The aim is to identify the strain along [100] under uniaxial stress for which CoNi3Si8 (R-3m) exhibits a mean nearest-neighbour distance of 2.2737 Å within 0.0005 Å. The calculations employ LDA as implemented in CP2K. The set of settings at which runs were possible comprises -2, -1, 0, +1 and +2 % and no others.

A first calculation is made at 0 %, giving 2.2776 Å. The value obtained so far is too high. Since stretching a crystal usually moves its atoms apart, the next run used −1 %, which gave 2.2740 Å. This falls within the tolerance, and the search is accordingly concluded.